### Finding the thickness of a film with (001) faces that gives KF (rock salt) the wanted mean nearest-neighbour distance

The question is simple to state: what thickness of a film with (001) faces gives KF (rock salt) a mean nearest-neighbour distance of 2.6266 Å, to within 0.0020 Å? Calculations with PBEsol in Quantum ESPRESSO provide the answer. The settings at which I am able to carry out runs are 5.3, 10.6, 16 and 21.3 Å.

My first run is at 5.3 Å. The result is 2.5960 Å. Since I began at an extreme setting and the value was too low, every remaining candidate lies on one side of it. I therefore move to 10.6 Å and obtain 2.6262 Å. The result is close enough to the target, so I end the search after two runs.